**Selection among crystals of space group P-1 by density**

A crystal is sought among 13 crystals of space group P-1 whose density lies within 0.08 g/cm³ of 5.46 g/cm³. The candidates are calculated in turn with rigid-ion Morse, run in LAMMPS. For all candidates the mean atomic mass is known in advance:

\begin{tabular}{lr}
\hline
candidate & mean atomic mass (u) \\
\hline
SiGe2SnO8 & 35.00 \\
Zr2SiSnO8 & 38.10 \\
BaGe2O5 & 45.32 \\
Li2TiCoO4 & 23.08 \\
ZnGe2O5 & 36.33 \\
ZrGe2SnO8 & 40.27 \\
Li4GeO4 & 18.27 \\
SiGeSn2O8 & 38.84 \\
ZrTiSiSnO8 & 34.49 \\
ZrSiGe2O8 & 32.71 \\
Si2GeSnO8 & 31.29 \\
TiGeSn2O8 & 40.49 \\
TiSiSn2O8 & 36.78 \\
\hline
\end{tabular}

Earlier results for crystals of space group P-1 show that those with a higher mean atomic mass mostly have a higher density. This guides the choice of candidates.

The search begins with Li2TiCoO4, and the result is 4.20 g/cm³.

Since the value falls short of the target, we turn to a crystal with a higher mean atomic mass, ZrSiGe2O8 (32.71 u). Its result is 5.47 g/cm³.

Its result lies within the tolerance, so this is the crystal that was looked for.